Crystals of space group P-3m1: which one has the wanted electronic permittivity

This search covers 10 crystals of space group P-3m1. The goal is an electronic permittivity of 2.74, within 0.20. Each candidate is calculated in turn with PBE in the unnamed code. For reference, the table gives the band gap of all candidates. The numbers are from earlier calculations.

| candidate | band gap (eV) |
|---|---|
| K2PtF6 | 2.542 |
| MgZn2O3 | 1.743 |
| Ag2PtF6 | 2.016 |
| Tl2SnF6 | 4.418 |
| CaMg2As2 | 1.267 |
| YAl2N3 | 0.652 |
| CaMg2N2 | 2.015 |
| Cs2PtF6 | 2.642 |
| Ba3MgNb2O9 | 2.846 |
| Rb2PtF6 | 2.609 |

The choice of candidate relies on earlier results for crystals of space group P-3m1. In those results, the electronic permittivity is mostly lower where the band gap is larger. The first crystal tried is CaMg2N2, with an electronic permittivity of 5.84. This is too high. So a crystal with a larger band gap is next: Ba3MgNb2O9, with 2.846 eV. It gives 4.83. The value exceeds the target. The search moves to a larger band gap. Tl2SnF6 has 4.418 eV and gives 2.83. This crystal is the one that was searched for.